The aim is an effective hole mass of 2.443 mₑ for CaCO3 (R-3c), within 0.010 mₑ, and the pressure needed for it is determined by calculation (PBE, CP2K). All calculations were performed on structures previously relaxed with r2SCAN. Runs are possible at 0, 5, 10 and 20 GPa and at no other settings.

A first run was made at 0 GPa, giving 2.568 mₑ.

The first run was made at an end of the available range, and the value obtained was too high. Only settings on one side therefore remain, and 5 GPa is used next. A value of 2.441 mₑ is obtained. The tolerance is met, so the search is ended here.